Here we search for the pressure that gives CO2 (rutile) a minimum direct gap of 7.08 eV, to within 0.02 eV. The calculations are done with PBEsol+D3(BJ)-ATM, using the unnamed plane-wave code. It helps to know from the start that runs are possible only at 0, 1, 2 and 4 GPa and at no setting in between.

To start, we run the calculation at 2 GPa. It gives 7.20 eV. So far the value is too high. To learn which way to move, we need a second point, and we take it at 4 GPa. The result is 7.22 eV.

Moving that way took us further from the target. We therefore go to the other side, to 1 GPa. The result is 7.08 eV. Because this is within the tolerance, the search is finished after three runs.